The task is to find a crystal with a shear modulus of 32 GPa, within 4 GPa, among 14 crystals of space group Cmm2. The shear modulus of each candidate is computed separately with SevenNet-0 in SevenNet.

The table lists the formation energy of every candidate, taken from earlier calculations.

| candidate | formation energy (eV/atom) |
|---|---|
| TiTaW2 | -0.121 |
| ZrTi2TaO8 | -3.058 |
| Si5Sn2C | 0.312 |
| HfTi2NbO8 | -3.028 |
| HfSiSn2O8 | -2.315 |
| Mg3CdTe2S2 | -0.982 |
| Ti2IrRuO8 | -1.937 |
| Co13Rh3 | 0.005 |
| Be3CdTe2S2 | -0.540 |
| Si5GeSn2 | 0.090 |
| TiSiSn2O8 | -2.204 |
| CuSn2O3 | -1.054 |
| SiGeSn2O8 | -1.845 |
| HfTi2Pb3O9 | -2.437 |

In earlier results for crystals of space group Cmm2, crystals with a higher formation energy mostly have a lower shear modulus. This rule, which applies to crystals of space group Cmm2, directs the search.

The first candidate is HfTi2Pb3O9. Its shear modulus comes out as 39 GPa.

The value exceeds the target, so the choice moves to a higher formation energy. TiSiSn2O8 (-2.204 eV/atom) gives 102 GPa.

The result for TiSiSn2O8 moved away from the target, against the rule of thumb. The formation energy is therefore not the only factor. The search continues. Since the last result was too high, a candidate with a higher formation energy was taken. For Si5GeSn2 (0.090 eV/atom), 27 GPa was obtained.

Linear estimate from the last two points: a formation energy of about -0.063 eV/atom. The closest remaining candidate is TiTaW2, at -0.121 eV/atom, which gives 30 GPa.

This crystal is the one sought, and the search ends.